# Finding the thickness of a film with (110) faces that gives MgO (rock salt) a chosen electron affinity

Here the task is to find the thickness of a film with (110) faces that brings the electron affinity of MgO (rock salt) to 2.36 eV, with a tolerance of 0.02 eV. The runs are done with LAK in VASP. I should add that the structures themselves were relaxed earlier with PBEsol, not with the method used for these values. I can only run the calculation at 4.5, 7.4, 10.4 and 13.4 Å, so I will restrict the search to these settings.

The first run, at 4.5 Å, gives 2.94 eV. My first run used a setting at one end of the range, and the value came out too high. That leaves settings on one side only, so I try 10.4 Å next, which gives 2.40 eV.

I have not gone far enough yet, although the direction is right. At 13.4 Å I get 2.36 eV. That meets the target 2.36 eV within the tolerance, and I stop.